### Finding the biaxial strain in the (11-20) plane that gives AlGaIn2N4 (P3m1) a chosen volume per atom

What biaxial strain in the (11-20) plane gives AlGaIn2N4 (P3m1) a volume per atom of 13.75 Å³, within 0.01 Å³? PBE calculations in VASP provide the answer. Calculations are available only at 0, +0.5, +1 and +1.5 %.

A first run at 0 % yields 13.58 Å³. +0.5 % comes next and gives 13.66 Å³. It was chosen because the value so far is too low and stretching a crystal usually gives it more volume. Through the last two results, a straight line meets the target at about +1.06 %, so the next run is at +1 %. It gives 13.75 Å³. The result is within the tolerance, and no further run is needed.